Matching a wanted minimum direct gap within crystals of space group P6_3mc

We search 9 crystals of space group P6_3mc for a minimum direct gap of 2.2 eV, within 0.1 eV, calculating one candidate after another with G0W0@PBE in VASP 6.6.1. The atoms sit where a prior PBEsol relaxation put them.

The mean atomic mass of each candidate is already known and listed here.

| candidate | mean atomic mass (u) |
|---|---|
| AlGaCO | 31 |
| MgHgS2 | 72 |
| HfSiC2 | 58 |
| AlGa2N3 | 35 |
| SiSnC2 | 43 |
| AuCSN | 64 |
| GeSiC2 | 31 |
| LiBeSb | 46 |
| ZnHgS2 | 83 |

We can use what is known for crystals of space group P6_3mc. In earlier results, those with a higher mean atomic mass mostly had a smaller minimum direct gap, so that is how we pick. The first candidate is LiBeSb, and its minimum direct gap comes out as 1.7 eV. The result falls short, so we pick AlGa2N3, whose mean atomic mass is lower at 35 u. We get 3.9 eV. Fit a straight line to the last two results and the target falls at a mean atomic mass of roughly 44 u. We take SiSnC2, with 43 u, and get 3.2 eV. So here is where the search ends. Going by the results so far and the rule we searched with, the crystal we want should have a mean atomic mass between 43 u and 46 u. None of the untried candidates falls in that window. The closest we got was LiBeSb, at 1.7 eV.